## Finding the biaxial strain in the (001) plane that gives WMoO6 (P2_1/m) a target effective electron mass

We look for the biaxial strain in the (001) plane that brings the effective electron mass of WMoO6 (P2_1/m) to 0.81 mₑ, with a tolerance of 0.02 mₑ. Each run uses rev-vdW-DF2 in VASP 6.6.1. For this task, you pick your runs from 0, +1, +2 and +3 % and from nothing else.

The first run, at 0 %, gives 0.51 mₑ. Since the first run sits at an end of the available range and falls short of the target, the search continues on the one side that is left. The next run uses +1 % and gives 0.60 mₑ. A straight line through the last two runs reaches the target at about +3.3 %. The nearest available setting is +3 %, which gives 0.82 mₑ. The value is within the tolerance, and the search ends after three runs.